## Looking through crystals that contain silver for a given density

We want a crystal with a density of 3.687 g/cm³, give or take 0.300 g/cm³, from a set of 16 crystals that contain silver. Each candidate gets its own SevenNet-l3i5 calculation in SevenNet. Already known for all candidates is the mean atomic mass, listed below.

```
candidate	structure	mean atomic mass (u)
K2AgF4	C2/m	37.44
Zr4Ti4Ag3Hg	I4mm	90.05
Mg2Zn2AgAu	P-6m2	80.70
GaAgO2	P6_3/mmc	52.40
AgTe2Se	I4/mmm	110.51
Ni3Ag2AuSn2	Pmm2	103.28
AlGa3Ag4O8	R-3m	49.73
AlAg	WC type	67.43
Cu2AgPt	R3m	107.51
Ag2ClF	P4/mmm	67.55
CrAgS2	R3m	56.00
AgSnBi	R-3m	145.19
TlAg2AsO4	I-42m	69.88
Ag3Pt3SnSb	Pmm2	143.66
LiTa2AgO6	R32	57.27
AgRh	P4/nmm	105.39
```

Earlier results for crystals that contain silver show that those with a higher mean atomic mass mostly have a higher density. We use this to choose the next candidate. For Cu2AgPt, the first candidate, the calculation gives 12.283 g/cm³. That is above the target. A crystal with a lower mean atomic mass should help, so K2AgF4 (37.44 u) is next, giving 3.483 g/cm³. That matches 3.687 g/cm³ within the tolerance, so this is our crystal.